## Selection of a crystal from crystals of space group R-3m by its minimum direct gap

This search covers 11 crystals of space group R-3m. It looks for a minimum direct gap of 1.679 eV, within 0.100 eV. Each run is an SCAN calculation in VASP for a single candidate. The candidates and their known mean atomic masses are as follows.

| candidate | mean atomic mass (u) |
|---|---|
| CaCN2 | 20.03 |
| YScN2 | 40.47 |
| NaInF4 | 35.63 |
| ScAuTe2 | 124.28 |
| GaCuO2 | 41.32 |
| YInN2 | 57.94 |
| Cs2O | 93.94 |
| AlCuO2 | 30.63 |
| Sc3GaN4 | 32.58 |
| InAgS2 | 71.70 |
| InCuO2 | 52.59 |

Earlier results cover crystals of space group R-3m. Within this group, the minimum direct gap is mostly smaller when the mean atomic mass is higher. This trend guides the next choice.

1. First, InAgS2 is tried. Its minimum direct gap is 0.376 eV.
2. The value lies below the target. So the next candidate should have a lower mean atomic mass. GaCuO2 is chosen, at 41.32 u. Its result is 2.177 eV.
3. A linear estimate from the last two results gives a mean atomic mass of about 49.72 u. The closest remaining candidate is InCuO2, with 52.59 u. Its result is 1.197 eV.

After three runs, the search is closed without a result. By the guiding rule and the values obtained, the wanted crystal should have a mean atomic mass between 41.32 u and 52.59 u. No remaining candidate has a mean atomic mass in that range. The nearest value came from InCuO2, at 1.197 eV.